Finding the biaxial strain in the (100) plane that sets the in-plane stress of GaIn3S4 (Cm)

Task: find the biaxial strain in the (100) plane at which GaIn3S4 (Cm) has an in-plane stress of -2.265 GPa, within 0.200 GPa. The runs use r2SCAN+D3(BJ) in GPAW 26.7.0. Runs are possible only at -2, -1, +1 and +2 %.

The calculation at -1 % comes first. It gives -1.127 GPa.
The current value is too high. Physics tells us that more stretching needs more tensile stress. This points to -2 %, which gives -2.347 GPa.
This meets the target -2.265 GPa. No further runs are needed.
By interpolation, the exact value of -2.265 GPa lies at about -1.93 %.